To find which of 11 crystals that contain zinc reaches a mean nearest-neighbour distance of 2.402 Å to within 0.030 Å, candidates were calculated in turn using PET-OMat-S as implemented in UPET. For all candidates, the mean atomic mass is known beforehand, as shown below.

| candidate | mean atomic mass (u) |
|---|---|
| InGaZnO4 (R3m) | 44.8 |
| Mg3Zn3As4 (P-42m) | 56.9 |
| Zn2TeSe (Pmn2_1) | 84.3 |
| Li6ZnGa2 (C2/m) | 27.4 |
| Zn2AlCu3 (P4/mmm) | 58.1 |
| ZnCd2C3N6 (C2/m) | 34.2 |
| Zn3TlAs2P (P-6m2) | 83.0 |
| Zn2CdS3 (P3m1) | 56.6 |
| Zn2Cd2Te3Se (P3m1) | 102.2 |
| CaZn5 (P6/mmm) | 61.2 |
| MgZnO2 (P-4m2) | 30.4 |

In earlier results for crystals that contain zinc, the mean atomic mass and the mean nearest-neighbour distance mostly rise together, and this relation guided which candidate came next.

Starting with MgZnO2, the calculation gives a mean nearest-neighbour distance of 1.995 Å. Too low a value calls for a higher mean atomic mass, so Zn2CdS3, with 56.6 u, follows and gives 2.387 Å. Its result meets the target of 2.402 Å within the tolerance, which identifies it as the crystal sought.